Which of 9 crystals that contain mercury has a minimum direct gap of 1.99 eV, to within 0.07 eV? The minimum direct gap is calculated with PBE in ABINIT 10.8.3, one candidate at a time. Geometries come from an earlier relaxation with PBEsol.

Known in advance for every candidate is its mean atomic mass, given here.

```
candidate	structure	mean atomic mass (u)
Cd5HgSe4S2	P3m1	95.2
Cd5HgSe6	P3m1	103.0
ZrHgCO	P3m1	80.0
ZnHgS2	P-4m2	82.5
Cd5HgS6	P3m1	79.6
HfHgCO	P3m1	101.8
Mg2Cd2HgS5	R3m	63.4
Cd5HgTe6	P3m1	127.4
Zn2HgTe3	I-4m2	119.0
```

For crystals that contain mercury, earlier results link a higher mean atomic mass with a smaller minimum direct gap in most cases. That trend steers the choice of candidate. The search starts with Cd5HgTe6, whose minimum direct gap comes out at 0.38 eV. Since the value is too low, ZrHgCO is chosen for its lower mean atomic mass of 80.0 u. Its result is 2.04 eV. That result meets the target of 1.99 eV, and the search stops after two runs.